## Finding the pressure at which NaS (P6_3/mmc) reaches a target lattice parameter a

At which pressure does the lattice parameter a of NaS (P6_3/mmc) come to 4.358 Å, within 0.010 Å? This was determined from PBE calculations in Quantum ESPRESSO 7.5. Within this study, runs can be made at 0, 2, 4 and 6 GPa and at no other setting.

The first run, at 0 GPa, gives 4.519 Å. At this stage the result was too high. It is known that pressure usually shortens the lattice parameters, so 2 GPa was chosen next, giving 4.432 Å. At 4 GPa, the setting closest to the linear estimate of 3.7 GPa, the result is 4.365 Å. No further settings were tried, as this value falls within the tolerance. The search thus required three runs.